This memo reports a search among 14 crystals that contain platinum for one with a formation energy of -0.73 eV/atom, to within 0.07 eV/atom. Candidates are calculated one after another with PBE+U using VASP 6.6.1. Listed below is the mean atomic mass of each candidate, known in advance.

| candidate | structure | mean atomic mass (u) |
|---|---|---|
| EuCdPt | Pnma | 153.2 |
| RbMnPtF5 | Imma | 53.8 |
| Gd3Ga2Pt6 | Im-3m | 162.0 |
| Eu3Pd6PtB2 | R-3m | 109.3 |
| VFePt2O6 | C2/c | 59.3 |
| MnFePtO4 | Imma | 52.8 |
| EuPt2Se3 | P4_12_12 | 129.8 |
| KCoPtF5 | Imma | 48.5 |
| Cr7PtO12 | R-3 | 37.6 |
| MnAgPtF6 | Cc | 52.4 |
| Fe2Pd3PtO8 | P-1 | 53.9 |
| EuGa4Pt4 | P6_3/mmc | 134.6 |
| Eu2Sc2Pt7Si2 | Pbam | 139.7 |
| Sr6Cr5PtO18 | P3m1 | 42.3 |

As earlier results for crystals that contain platinum show, a higher mean atomic mass usually means a higher formation energy. Candidates are chosen with this in mind.

1. The first candidate is EuPt2Se3, and its formation energy comes out as -1.03 eV/atom.
2. With the result too low, the search moves to EuCdPt, whose mean atomic mass is 153.2 u, a higher value. It yields -0.70 eV/atom.

Target of -0.73 eV/atom met. This crystal is the one the search was after.